The aim is to find which of 10 crystals that contain beryllium has a volume per atom of 20.159 Å³, to within 0.400 Å³. The volume per atom is calculated with PET-MAD-S 1.6 in UPET, one candidate at a time.

The search is guided by the mean atomic mass, known for all candidates and given below.

```json
[
  {"candidate": "Zn3Be2Te3S2", "structure": "Cm", "mean atomic mass (u)": 66},
  {"candidate": "ZnBeSe2", "structure": "R3m", "mean atomic mass (u)": 58},
  {"candidate": "LiBeAs", "structure": "P6_3/mmc", "mean atomic mass (u)": 30},
  {"candidate": "K2Be2SbAs", "structure": "P-6m2", "mean atomic mass (u)": 49},
  {"candidate": "Be6TeS5", "structure": "Cm", "mean atomic mass (u)": 28},
  {"candidate": "Be3GaBi2P", "structure": "P-6m2", "mean atomic mass (u)": 78},
  {"candidate": "BeCdSeS", "structure": "Pmm2", "mean atomic mass (u)": 58},
  {"candidate": "KBeN", "structure": "Cmce", "mean atomic mass (u)": 21},
  {"candidate": "Be3CdSeS3", "structure": "Amm2", "mean atomic mass (u)": 39},
  {"candidate": "BeF2", "structure": "fluorite", "mean atomic mass (u)": 16}
]
```

For crystals that contain beryllium, previous results indicate that the mean atomic mass and the volume per atom tend to rise together, a higher mean atomic mass mostly accompanying a larger volume per atom. The next candidate is chosen with this in mind. Beginning with Be3CdSeS3, the result is 17.761 Å³. Since the result falls short of the target, ZnBeSe2 is chosen next for its higher mean atomic mass of 58 u. Its value is 19.927 Å³. This is the crystal sought, as its value is close enough to 20.159 Å³.